We seek the share of K replaced by Cs at which KBr (rock salt) attains a volume per atom of 35.38 Å³ to within 0.60 Å³, determining it through PET-OMAD-S calculations in UPET. In practice this question can only be addressed at 0, 25, 50, 75 and 100 %, since these are the only settings at which runs are possible.

Starting at 50 %, one obtains 41.76 Å³. This value is too high, and since a single run cannot show which direction to take, a second run is made at 0 %, giving 35.11 Å³. This meets the target: at 0 % the result is 35.11 Å³, reached after two runs. Between the calculated settings, exactly 35.38 Å³ would correspond to roughly 2.0 %.